# Search for a target band gap among crystals of space group P-4m2

The band gap of 14 crystals of space group P-4m2 is calculated one candidate after another with PBE0 in the unnamed plane-wave code, until one is within 0.2 eV of 4.3 eV. Structural relaxation had been carried out beforehand with PBE.

The following table gives the known mean atomic mass of every candidate.

| candidate | mean atomic mass (u) |
|---|---|
| Ga2SbP | 73.05 |
| Zn2SeS | 60.45 |
| ScTaO4 | 48.32 |
| YTaO4 | 55.64 |
| AlBN2 | 16.45 |
| HfTi3S8 | 48.21 |
| HfGeO4 | 52.52 |
| In2PN | 68.66 |
| ZrHfO4 | 55.62 |
| Mg2SeS | 39.91 |
| HfTiO4 | 48.39 |
| Ga2AsP | 61.34 |
| Zr3HfS8 | 59.05 |
| In2SbAs | 106.58 |

The choice was guided by earlier results for crystals of space group P-4m2, in which a higher mean atomic mass mostly comes with a smaller band gap.

1. The search begins with AlBN2, which gives 5.1 eV.
2. Because the result is too high, Mg2SeS is calculated next, as its mean atomic mass of 39.91 u is higher. It gives 4.4 eV.

Since the result agrees with 4.3 eV, this crystal is the one that was looked for.